# What strain along [001] under uniaxial stress gives TaP (I4_1md) the density we want?

The question here is which strain along [001] under uniaxial stress brings the density of TaP (I4_1md) to 11.688 g/cm³, within 0.010 g/cm³. We answer it with PET-OMAD-S+D3(BJ) calculations in UPET. Results can be obtained for -2, -1, 0, +1 and +2 % and nothing in between.

To begin with, a run at 0 % gives 11.747 g/cm³.

With the current value too high, we can use a simple physical fact. Stretching a crystal usually lowers its density. Following this, the search moves to +1 % and obtains 11.695 g/cm³.

This is close enough to the target of 11.688 g/cm³, and the search stops.